Locating a desired mean nearest-neighbour distance among crystals that contain tin

Using PBEsol in VASP 6.6.1, the mean nearest-neighbour distance was computed candidate by candidate to find, among 12 crystals that contain tin, one at 2.6738 Å within 0.0400 Å.

The table below gives the known mean atomic mass of each candidate.

```
candidate,structure,mean atomic mass (u)
Zn4SnTe4Se,R3m,97.0
CuAg2Au3Sn2,Pn-3m,138.5
SnC3,Imm2,38.7
Hf2GeSnO8,Pmmm,56.4
Ca6GeSnO2,P4/mmm,46.4
AgSn,P4mm,113.3
Ca2NbSnO6,I4/m,38.8
Si7Sn5,Cm,65.8
SiSn,P6_3mc,73.4
Sn5Te2S3,R-3m,94.5
HfSnN2F2,P-4m2,60.5
Sn2Pb4TeSeS4,C2,116.8
```

Among crystals that contain tin, a higher mean atomic mass had mostly gone with a larger mean nearest-neighbour distance in earlier results, and this was used to select the next candidate.

The calculation for Hf2GeSnO8, the first candidate, yielded 1.9738 Å.

Since the value fell short of the target, the next candidate was chosen with a higher mean atomic mass. The calculation for AgSn (113.3 u) yielded 2.9343 Å.

A straight line through the last two results placed the target at a mean atomic mass of about 97.9 u. Of the remaining candidates, Zn4SnTe4Se came closest, with 97.0 u, and gave 2.6751 Å.

The result met the target of 2.6738 Å within the tolerance, and this crystal was taken as the one sought.